The target was a lattice parameter b of 5.9239 Å for Si3GeO8 (Pmmm), with a tolerance of 0.0060 Å, and the setting to find was the pressure. All runs used PBEsol in VASP 6.6.1. Only the settings 0, 5, 10 and 15 GPa were available for runs, so I could not check anything in between.

I started at 0 GPa, which gave 6.0038 Å. Since pressure usually shortens the lattice parameters and the current value was too high, the next run went to 5 GPa. That run gave 5.9627 Å. A straight line through the last two runs reached the target at about 9.7 GPa. The nearest available setting was 10 GPa, which gave 5.9254 Å. With that run inside the tolerance, the search was complete after three runs.